Calculations with SIESTA 5.4.2, using revPBE, are performed candidate by candidate in order to find which of 10 crystals that contain indium has a band gap of 1.667 eV, within 0.070 eV. The calculations start from structures that had been relaxed with PBEsol. For each candidate, the mean atomic mass is available beforehand, as shown below.

| candidate | structure | mean atomic mass (u) |
|---|---|---|
| InHO2 | Pmn2_1 | 36.96 |
| Sc3AlIn2N6 | C2/m | 39.63 |
| ScAlInN3 | P3m1 | 38.13 |
| Ga2In2AsN3 | Pm | 60.75 |
| YSc3InN5 | I4mm | 40.86 |
| AlInSbAs | R3m | 84.62 |
| ScGa4InN6 | Cm | 43.56 |
| Y2Sc2InN5 | Cm | 45.26 |
| In2CoNi | P4/mmm | 86.82 |
| Ga4In2AsP5 | Cm | 61.53 |

In earlier results for crystals that contain indium, the mean atomic masses and band gaps have mostly moved in opposite directions, a higher mean atomic mass usually meaning a smaller band gap. The selection follows this pattern.

1. Starting with AlInSbAs, one obtains a band gap of 0.000 eV.
2. The value lies below the target, and Y2Sc2InN5, whose mean atomic mass of 45.26 u is lower, is tried next. The result is 1.028 eV.
3. As the result falls short of the target, the next candidate should have a lower mean atomic mass. ScAlInN3, with 38.13 u, yields 1.715 eV.

This is the crystal that was looked for, and no further candidates need be examined.